For ZrHf2O6 (I4/mmm), which pressure brings the effective electron mass to 1.009 mₑ, within 0.006 mₑ? We calculate it with r2SCAN, using VASP 6.6.1. Any run has to use one of 0, 4, 8 and 12 GPa. Settings in between are not available.

The first run, at 12 GPa, gives 0.967 mₑ.

The first run used a setting at the end of the range. Its result was too low. Only settings on one side remain. The next run uses 8 GPa. It gives 0.992 mₑ.

Drawing a line through the last two points puts the target near 5.3 GPa. We take 4 GPa, the closest option, and get 1.020 mₑ.

4 GPa and 8 GPa are neighbouring settings, and the target of 1.009 mₑ lies between their results. Neither result is within the tolerance, though. The closer one is 4 GPa, at 1.020 mₑ. A straight line between the two results reaches 1.009 mₑ at about 5.6 GPa.